The goal is a volume per atom of 9.436 Å³ for MgZnO2 (P4/mmm), give or take 0.020 Å³. The question is what biaxial strain in the (110) plane gets there. We use LDA calculations in CP2K 2026.2 to find out. Runs were possible at a fixed set of settings only. These were 0, +0.8, +1.6 and +2.4 %.

The first run is at +2.4 %. It gives 9.659 Å³. The search tries +0.8 % next and gets 9.483 Å³. The reason for this choice is simple. The value was too high, and stretching a crystal usually gives it more volume.

Draw a straight line through the last two points. It reaches the target near +0.37 %. At 0 %, the nearest option, the result is 9.398 Å³. No setting hits the target. 0 % and +0.8 % sit next to each other, and their results bracket 9.436 Å³. Both miss by more than the tolerance allows. 0 % comes closest, at 9.398 Å³. Drawing a straight line between them puts the target near +0.36 %.